The aim is a lattice parameter c of 6.344 Å for LaTe (rock salt), within 0.030 Å, by changing the share of Te replaced by S. Each setting was calculated with r2SCAN, using VASP. One thing to be aware of is that the setting cannot be varied freely. Runs are possible at 0, 33.3, 66.7 and 100 % and at no other values.

Starting at 0 %, the value is 6.490 Å.
Starting at an extreme setting has a useful consequence here: the value was too high, so every remaining candidate lies on the same side. The next run used 66.7 % and returned 6.073 Å.
A linear estimate from the last two runs suggests 23 %. I ran the nearest available setting, 33.3 %, and got 6.358 Å.
That meets the target: at 33.3 % the value is 6.358 Å, close enough to 6.344 Å. It took three runs in all.